The task is to find which of 10 crystals of space group Pm-3m that contain carbon has a density of 6.50 g/cm³, within 0.30 g/cm³. The density is calculated with PET-OMat-S in UPET 0.3.1, one candidate at a time. The table below gives the mean atomic mass of each candidate, which is known beforehand.

| candidate | mean atomic mass (u) |
|---|---|
| LiCo3C | 39.15 |
| Sc3TlC | 70.25 |
| Zr3TaC4 | 62.83 |
| HfTa3C4 | 96.17 |
| Sc3InC | 52.34 |
| LiNi3C | 39.01 |
| Fe3HgC | 76.03 |
| Sc3GaC | 43.32 |
| Zr4C3N | 51.87 |
| Sc3AlC | 34.77 |

The choice is guided by what earlier results show for crystals of space group Pm-3m that contain carbon: a higher mean atomic mass usually comes with a higher density.

For Fe3HgC, the first candidate, the calculation gives a density of 10.66 g/cm³.

Since the value is too high, the next candidate is Zr4C3N, with a lower mean atomic mass of 51.87 u. Its result is 6.72 g/cm³.

Its result lies within the tolerance of the target, so this is the crystal sought, found after two runs.